Screening crystals of two elements by density

Which of 12 crystals of two elements attains a density of 8.38 g/cm³, within a tolerance of 0.30 g/cm³? Candidates are calculated in turn, at the PBE level in the unnamed code.

For each candidate, the mean atomic mass is available beforehand, as shown below.

| candidate | structure | mean atomic mass (u) |
|---|---|---|
| Si4C3 | P3m1 | 21.20 |
| Co2Si | P4/mmm | 48.65 |
| Ni3Si | Im-3m | 51.04 |
| Al2O3 | P6/mmm | 20.39 |
| CuAs3 | Cu3Au type | 72.08 |
| Li2H | P-3m1 | 4.96 |
| Ga3Mo | I4/mmm | 76.28 |
| Be3Al2 | Cmmm | 16.20 |
| Ti2Be | I4/mmm | 34.92 |
| BeTl | Pmma | 106.70 |
| Ti3Ta5 | P4/mmm | 131.04 |
| Si2B3 | Cm | 17.72 |

Among crystals of two elements, a higher mean atomic mass has generally gone together with a higher density in earlier results. The search makes use of this. First in line is Co2Si, with a calculated density of 6.45 g/cm³. The value lies below the target, and CuAs3, whose mean atomic mass of 72.08 u is higher, is tried next. The result is 6.74 g/cm³. As the result falls short of the target, the next candidate should have a higher mean atomic mass. Ga3Mo, with 76.28 u, yields 8.20 g/cm³. The result agrees with the target of 8.38 g/cm³ to within the tolerance, so this crystal is the one required.